Among 10 indium-doped crystals, which one has a substitution energy of -0.74 eV, within 0.10 eV? PET-OMat-S calculations in UPET are run for one candidate at a time.

The table below gives the change in volume per atom of every candidate. These values come from earlier calculations.

| candidate | crystal structure | defect | change in volume (%) |
|---|---|---|---|
| WMoSi3Ge | P4mm | In-doped, cell of 24 atoms | 2.15 |
| GeSnO4 | Pmn2_1 | In-doped, cell of 24 atoms | 1.45 |
| SiGe | zinc blende | In-doped, cell of 54 atoms | 1.16 |
| Si3Ge2SnC2 | P3m1 | In-doped, cell of 32 atoms | -0.30 |
| CdPtF6 | R-3 | In-doped, cell of 32 atoms | -1.16 |
| MgCdSn2O6 | R3 | In-doped, cell of 40 atoms | -0.32 |
| Si3N4 | P6_3/m | In-doped, cell of 28 atoms | 5.11 |
| MoPb2 | P6_422 | In-doped, cell of 27 atoms | -0.81 |
| Co | fcc | In-doped, cell of 27 atoms | 3.18 |
| Mg2Zn3CdO6 | P3m1 | In-doped, cell of 48 atoms | 0.51 |

The choice follows a trend seen in earlier results for indium-doped crystals. There, a larger change in volume per atom mostly means a higher substitution energy. In-doped SiGe is calculated first. It gives 0.86 eV. Too high. Next is a crystal with a smaller change in volume per atom, In-doped MoPb2 at -0.81 %. Result: -0.74 eV. This crystal meets the target. Done.